Transverse speed of sound of MgZnAl4O8 (F-43m) as a function of share of Al replaced by Sc

Calculations with rigid-ion Morse in LAMMPS 22 Jul 2025 were used to find the share of Al replaced by Sc that brings the transverse speed of sound of MgZnAl4O8 (F-43m) to 4.45 km/s within 0.01 km/s. Within this data set, the setting takes the values 25, 50, 75 and 100 % only.

Starting at 25 %, the calculation gives 4.50 km/s. A value that is too high at the very end of the range leaves only the settings on one side to be tried, and the search accordingly moved to 75 %, where the result was 4.36 km/s. From a straight line through the previous two runs, the target is expected at about 43 %. The next run was therefore made at 50 % and gives 4.45 km/s. This value lies within the tolerance of the target, and the search stops here.